## Which share of Hg replaced by Cd gives ZnHgS2 (Cm) the wanted volume per atom?

Here I looked for the share of Hg replaced by Cd that gives ZnHgS2 (Cm) a volume per atom of 23.314 Å³, allowing a deviation of 0.020 Å³. All runs used PET-OMat-S in UPET 0.3.1. Keep in mind that we can only run the calculations at 0, 33.3, 66.7 and 100 %, so the answer has to be one of those settings.

A first run at 66.7 % gives 23.105 Å³. The value is too low, but a single run cannot show which way the setting should change. A second run at 100 % gives 22.996 Å³. The last two points, joined by a straight line, hit the target at about 3 %. The nearest setting to that is 0 %, which comes out at 23.322 Å³. That is within the tolerance, so the search stops here.

The table below collects all of these runs, in the sequence in which they were carried out.

```
share replaced (%)  volume per atom (Å³)
66.7                              23.105
100                               22.996
0                                 23.322
```